Using MACE with MACE-MPA-0, we go through 10 crystals of three elements, one at a time, to find a Debye temperature of 351.7 K within 10.0 K.

Here is the volume per atom of each candidate, as found in earlier calculations.

| candidate | volume per atom (Å³) |
|---|---|
| CsSnBr3 (cubic perovskite) | 40.76 |
| NiCu2Ag (R3m) | 13.37 |
| InCu3S3 (R-3) | 18.14 |
| Al5As4P (Cm) | 22.81 |
| TiRu2Ge (P4/mmm) | 14.11 |
| TaNb3O8 (Cmmm) | 12.20 |
| NiPtRh6 (P-6m2) | 14.01 |
| Li2HfN2 (P-3m1) | 9.99 |
| FeCoPt (I4mm) | 13.13 |
| CaY2Se4 (spinel) | 31.39 |

Earlier results give us a hint for crystals of three elements. Those whose volume per atom is larger mostly have a Debye temperature that is lower, so we pick candidates with that in mind.

For NiCu2Ag, the first candidate, we obtain 312.1 K.

The value falls short, so we look for a smaller volume per atom. Li2HfN2 has 9.99 Å³ and gives 633.4 K.

A linear estimate from the last two results points to a volume per atom near 12.95 Å³. Among those left, FeCoPt is closest with 13.13 Å³, and its result is 355.9 K.

That matches the target of 351.7 K, so this is the crystal we were looking for, found after three runs.